We look for a crystal among 12 crystals of space group P3m1 that contain selenium with a formation energy of -0.247 eV/atom. A deviation of up to 0.040 eV/atom is accepted. Each candidate is calculated separately with VASP 6.6.1 at the PBEsol level.

Each candidate comes with a known mean atomic mass, shown here.

| candidate | mean atomic mass (u) |
|---|---|
| Cd3HgSe4 | 106.7 |
| ZnPbTeSe | 119.8 |
| Cd5HgSe2S4 | 87.4 |
| MgHg7Se2S6 | 111.2 |
| Mg3Sn3SeS5 | 55.7 |
| Cd4Pb2SeS5 | 91.9 |
| LaScSe3 | 84.2 |
| ZnPb4TeSe4 | 133.8 |
| Zr2HfPb3Se9 | 112.9 |
| Be3CdSe2S2 | 45.2 |
| Ca2Zn2SeS3 | 48.3 |
| MnFePb4Te2Se4 | 125.9 |

We pick candidates using earlier results for crystals of space group P3m1 that contain selenium. In that group, mean atomic masses and formation energies mostly rise together.

The search begins with Ca2Zn2SeS3, which gives -1.223 eV/atom. Since the value is too low, we look for a higher mean atomic mass. ZnPbTeSe has 119.8 u. It gives -0.312 eV/atom. A straight line through the last two points hits the target near a mean atomic mass of 124.9 u. The best remaining match is MnFePb4Te2Se4, at 125.9 u. Its result is -0.260 eV/atom. This is the crystal the search was after. It took three runs to find it.